## Finding the right biaxial strain in the (111) plane for a chosen density in Ir (fcc)

We look for the biaxial strain in the (111) plane that gives Ir (fcc) a density of 21.65 g/cm³, within 0.04 g/cm³. Each run is a PBE calculation in CP2K 2026.2. Runs were possible at a fixed set of settings only. These were -0.75, 0, +0.75 and +1.5 %.

We start at 0 %. The result is 22.12 g/cm³. It is known that stretching a crystal usually lowers its density. With the value too high, the search turns to +0.75 %. The result there is 21.88 g/cm³.

Fitting a straight line to the last two runs gives about +1.47 %. So the next run is at +1.5 %. It gives 21.64 g/cm³. That meets the target of 21.65 g/cm³. The answer is +1.5 %, with 21.64 g/cm³, found after three runs.